Finding a crystal with the right mean nearest-neighbour distance among crystals of space group Pm

Which of 12 crystals of space group Pm has a mean nearest-neighbour distance of 2.83 Å, within 0.03 Å? We calculate the mean nearest-neighbour distance with PBE in GPAW 26.7.0, one candidate at a time. We already have the mean atomic mass for all the candidates, as listed here.

```
candidate	mean atomic mass (u)
TaNb2VO10	41.3
PdPt3Ge4	122.8
Si3GeC2	30.2
Li2Al2Se3S	42.1
AlGa3Bi2As2	100.5
Zn2PbBi	136.7
Zr3HfSi2Ge2	81.7
MgZn3O4	35.6
KNaTe2H2	53.2
Na2Ga2SeS3	45.1
Ti2PdPtSi4	63.7
Si5Ge3	44.8
```

Earlier results for crystals of space group Pm show that those with a higher mean atomic mass mostly have a larger mean nearest-neighbour distance. We can use this to guide our choice.

We start with Zr3HfSi2Ge2. The calculation gives 2.66 Å. Too low. The next candidate should have a higher mean atomic mass, so we take AlGa3Bi2As2, at 100.5 u, and get 2.57 Å. The rule of thumb did not hold for AlGa3Bi2As2, whose result moved away from the target. Other things besides the mean atomic mass play a role, so the search goes on. To bring the value up toward the target, we try Zn2PbBi, with a higher mean atomic mass of 136.7 u. The result is 2.83 Å. This lies within the tolerance, so the search ends with this crystal.